Our goal here: a density of states near the Fermi level of 1.707 states/eV per atom for Ni (fcc), within 0.004 states/eV per atom, by choosing the right thickness of a film with (111) faces. All runs are done with PBEsol in FLEUR. You can pick from 6, 10, 14 and 18 Å, and no other settings are possible for the runs.

At 10 Å, our first calculation gives 1.734 states/eV per atom. Too high so far. To see which way the value moves, we try 14 Å and get 1.715 states/eV per atom. The direction was right but the step was too small. Going on to 18 Å, we get 1.706 states/eV per atom. That is close enough to 1.707 states/eV per atom, and the search ends after three runs.

The following table gives each run mentioned so far, in the order in which it was made.

```
thickness (Å)  DOS within 0.2 eV of the Fermi level (states/eV per atom)
10                                                                 1.734
14                                                                 1.715
18                                                                 1.706
```